Which of 10 bismuth-doped crystals that contain sulfur has a substitution energy of 1.25 eV, within 0.10 eV? We calculated the substitution energy for one candidate at a time with PBE+D3(BJ) in the unnamed code.

Earlier calculations give the change in volume per atom of each candidate:

\begin{tabular}{lrrr}
\hline
candidate & crystal structure & defect & change in volume (\%) \\
\hline
NbWMo2S8 & Cm & Bi-doped, cell of 24 atoms & 3.71 \\
WS2 & P6\_3/mmc & Bi-doped, cell of 24 atoms & 3.91 \\
TiSn2Se3S3 & P3m1 & Bi-doped, cell of 36 atoms & 0.90 \\
In4Se3S & P3m1 & Bi-doped, cell of 32 atoms & 1.26 \\
TaWSe3S & P3m1 & Bi-doped, cell of 24 atoms & 4.39 \\
Pt3Se4S2 & P-3m1 & Bi-doped, cell of 36 atoms & 3.42 \\
HfSeS & P3m1 & Bi-doped, +1.5\% biaxial strain in the (0001) plane, cell of 27 atoms & 1.10 \\
WMo3Se6S2 & Cm & Bi-doped, cell of 24 atoms & 5.17 \\
Mo4Te3Se2S3 & Cm & Bi-doped, cell of 24 atoms & -0.22 \\
InSbTe2S & R3m & Bi-doped, cell of 35 atoms & 0.20 \\
\hline
\end{tabular}

For bismuth-doped crystals that contain sulfur, earlier results show that a larger change in volume per atom mostly goes with a higher substitution energy. The choice of candidate follows this.

First up is Bi-doped WS2: its substitution energy comes out at 3.02 eV.

Too high. A smaller change in volume per atom should help, so Bi-doped In4Se3S (1.26 %) comes next, giving 2.02 eV.

The result is above the target, so we moved to Bi-doped InSbTe2S, whose change in volume per atom is smaller at 0.20 %. It gives 0.94 eV.

Linearly, the target should lie at a change in volume per atom of about 0.50 %. The nearest remaining crystal is Bi-doped TiSn2Se3S3 (0.90 %), which gives 1.22 eV.

So this is the one, and the search is complete after four runs.